# Finding the pressure that gives RbLuAsI (R3m) the volume per atom we want

Our goal here is a volume per atom of 31.75 Å³ for RbLuAsI (R3m), within 0.20 Å³. We vary the pressure and calculate each setting with SCAN in VASP. The settings we can actually compute are 0, 1, 2 and 4 GPa, and that is the full list.

We start at 0 GPa and get 33.74 Å³.

Right now we are too high. Here the physics helps: pressure lowers the volume per atom. That points us to 2 GPa, which gives 31.86 Å³. This one lands close enough to 31.75 Å³, inside the tolerance, and the search ends.